Using G0W0@HSE06 in VASP, I calculate the minimum direct gap of 9 crystals of two elements one by one until one comes to 5.679 eV, within 0.100 eV. For the structures themselves I relied on a prior relaxation with r2SCAN+D3(BJ).

The following table gives the known mean atomic mass of every candidate.

```
candidate,structure,mean atomic mass (u)
SeO2,Aea2,36.99
SnSe2,CdI2 type,92.22
HfS2,CdI2 type,80.87
MoSe2,P6_3/mmc,84.63
PtS2,CdI2 type,86.40
Se2C,rutile,56.65
CS2,rutile,25.38
Te2C,rutile,89.07
SO2,Aea2,21.35
```

To pick candidates, I rely on what earlier results show for crystals of two elements: those with a higher mean atomic mass mostly have a smaller minimum direct gap.

I begin the search with Se2C and obtain 4.536 eV. Too low. The next candidate should have a lower mean atomic mass, so I pick SeO2 (36.99 u), which gives 4.664 eV. Since the value is too low, I move to SO2, whose mean atomic mass is lower at 21.35 u. The result is 7.637 eV. From a linear estimate through the last two results, I expect the target near a mean atomic mass of 31.65 u. The closest remaining candidate is CS2, at 25.38 u. It yields 5.745 eV. This is the crystal I was looking for, so the search ends after four runs.